The question here is at which biaxial strain in the (010) plane the minimum direct gap of NbInO4 (Cmmm) reaches 3.816 eV, within 0.010 eV, and we answer it with HSE06@PBE calculations in GPAW 26.7.0. The crystal structures used here had been relaxed beforehand with PBEsol. Only the settings 0, +1.2, +2.4 and +3.6 % are available for runs, so the search is limited to these.

The search begins at +2.4 %, where the value is 3.900 eV. Because the result is too high and the trend is not yet known, a second calculation follows at +1.2 %, with 3.978 eV. Drawing a straight line through the last two results puts the target near +3.7 %, so we run at +3.6 %, the closest setting available, and get 3.819 eV. That is close enough to the target of 3.816 eV, and no further runs are needed.